Using UPET with PET-OMat-S, we search for the biaxial strain in the (0001) plane at which GaN (wurtzite) reaches a c-axis lattice thermal conductivity at 300 K of 134.2 W/(m K), within 2.0 W/(m K). Calculations are available only at the following settings: 0, +0.8, +1.6 and +2.4 %.

A first run at 0 % yields 166.4 W/(m K). Since the first run already sat at one end of the range of settings and its value was too high, the remaining candidates all lie on one side of it. Of these, +0.8 % comes next, and it gives 149.3 W/(m K).

From a straight line through the two most recent results, the target lies at about +1.51 %. So the next run is at +1.6 %, the nearest available setting. It gives 134.6 W/(m K). That is close enough to 134.2 W/(m K), and the search stops after three runs.